### Tuning the lattice parameter a of SnSe2 (CdI2 type) by share of Sn replaced by Hf

For SnSe2 (CdI2 type), the lattice parameter a should reach 3.8395 Å, give or take 0.0060 Å. The setting varied is the share of Sn replaced by Hf, and each run uses PBE+D3(BJ) in VASP. Runs are available only at the following settings: 0, 25, 75 and 100 %.

The first calculation is done at 100 % and comes out at 3.7133 Å. A first run at the edge of the range gave too low a value. There is nothing further out to try, so the search moves inward to 25 %, which yields 3.8190 Å. A straight line through the last two runs reaches the target at about 10 %. The nearest available setting is 0 %, which gives 3.8409 Å. The result lies within the tolerance, and the search is finished.